The goal is a strain normal to the plane of 0.49 % for ZnGeN2 (Pna2_1), with a tolerance of 0.09 %, and the setting we vary is the biaxial strain in the (001) plane. Each run is a PBE calculation in VASP 6.6.1. Runs exist for -2, -1, +1 and +2 %. Those are the only settings we can pick from.

We start at −2 % and get 0.94 %. The current value is too high. It is known that a crystal that is stretched in a plane usually gets thinner across it. Following that, the next setting is +1 %, with a result of −0.46 %. Using a straight line through the two latest runs, we'd expect the target at about −1.0 %. We run the nearest setting, −1 %, and get 0.46 %. That meets the target of 0.49 % within the tolerance. The search took three runs in total.

Putting it all together, this table shows each run in the sequence we did them.

\begin{tabular}{lr}
\hline
strain (\%) & normal strain (\%) \\
\hline
-2 & 0.94 \\
1 & -0.46 \\
-1 & 0.46 \\
\hline
\end{tabular}